At which share of As replaced by P does the band gap of LiZnAs (half-Heusler) reach 1.63 eV, within 0.02 eV? We answer this with calculations using HSE06@PBE in GPAW. The geometry of each crystal comes from an earlier relaxation with PBE, a separate method. Runs are available at 0, 25, 50, 75 and 100 % and at no other settings.

Our starting point is 25 %, which gives 1.57 eV.

This falls short of the target. To find out which way to move, we make a second run at 75 %, which gives 1.70 eV.

A straight line through the last two runs reaches the target at about 48 %. The nearest available setting is 50 %, which gives 1.63 eV.

This result is close enough to the target, so the search stops after three runs.